Calculations with PET-OMAD-S+D3(BJ) in UPET are run on 14 tin-doped crystals in turn. The aim is a change in volume per atom of 6.910 %. The tolerance is 0.200 %. Each candidate has a distance to the site's neighbours from earlier calculations. These values are collected in the following table.

```
candidate      crystal structure                      defect  mean distance to neighbours (Å)
SiO2                      rutile  Sn-doped, cell of 24 atoms                             1.97
ZnTe                    wurtzite  Sn-doped, cell of 36 atoms                             2.56
Al5GaSb6                    P3m1  Sn-doped, cell of 36 atoms                             2.78
SiC                          R3m  Sn-doped, cell of 40 atoms                             2.06
GaBAs2                       R3m  Sn-doped, cell of 28 atoms                             2.51
BiSb5Te6                    P3m1  Sn-doped, cell of 36 atoms                             3.05
Bi4Se3                      R-3m  Sn-doped, cell of 28 atoms                             2.94
Al3Ga2InAs3P3                 Cm  Sn-doped, cell of 36 atoms                             2.58
In5As4P                      R3m  Sn-doped, cell of 30 atoms                             2.61
Sc2AlInN4                   P2/m  Sn-doped, cell of 32 atoms                             2.18
Ga3As2P                     P3m1  Sn-doped, cell of 24 atoms                             2.53
GaInCu2O4                  P-3m1  Sn-doped, cell of 32 atoms                             2.12
SiGeO4                   P-42_1m  Sn-doped, cell of 24 atoms                             2.00
Sc4In3N7                    C2/m  Sn-doped, cell of 28 atoms                             2.22
```

Earlier results cover tin-doped crystals. They show that a larger distance to the site's neighbours mostly comes with a smaller change in volume per atom. The workflow uses this to pick candidates.

1. The search begins with Sn-doped SiGeO4, which gives a change in volume per atom of 3.859 %.
2. The value falls short of the target. A crystal with a smaller distance to the site's neighbours is chosen next: Sn-doped SiO2, at 1.97 Å. It gives 6.818 %.

This crystal meets the tolerance. The search among candidates is complete.